Using PET-MAD-S 1.6 in UPET, we vary the strain along [010] under uniaxial stress for ThTi2O6 (C2/c) until its volume per atom comes to 12.172 Å³, within 0.004 Å³. Runs are possible only at the following settings: -1, -0.5, 0, +0.5 and +1 %.

At 0 %, the first result is 12.129 Å³. So far the result is too low, and stretching a crystal usually gives it more volume. That points to +1 % as the next setting. It gives 12.171 Å³. This is within the tolerance, so the search ends here.